The question here is at which pressure the lattice parameter c of ZrTa3Si4 (Pmm2) reaches 4.536 Å, within 0.010 Å. We answer it with LDA calculations in VASP. Keep in mind that calculations can be run only at 0, 4, 8 and 12 GPa, so the answer has to be one of these settings.

A first run at 0 GPa yields 4.796 Å.

The result so far is too high, and pressure usually shortens the lattice parameters. On that basis the search continues with 4 GPa, which returns 4.724 Å.

From the last two runs, a linear estimate gives about 14.4 GPa. At 12 GPa, the nearest available setting, the result is 4.504 Å.

The runs at 4 GPa and 12 GPa fall on either side of the target. We therefore run at 8 GPa, between them, and get 4.543 Å.

This is within the tolerance, so the search ends here.